Let us find the share of In replaced by Sc at which InN (zinc blende) reaches a mean nearest-neighbour distance of 2.1084 Å, to within 0.0010 Å. We try settings one at a time, calculating each with the unnamed plane-wave code at the HSE06 level. The available settings are limited to 0, 25, 50, 75 and 100 %.

Our first try is at 0 %, and it comes out at 2.1570 Å. We began at one end of the range and got a value above the target. The search can only continue in one direction now. Trying 25 % gives 2.1215 Å.

The direction was right, so we continue further, to 75 %. The result is 2.1091 Å. This meets the target of 2.1084 Å within the tolerance, which took three runs in all.

The runs described above are summarised below, from first to last.

| share replaced (%) | mean nearest-neighbour distance (Å) |
|---|---|
| 0 | 2.1570 |
| 25 | 2.1215 |
| 75 | 2.1091 |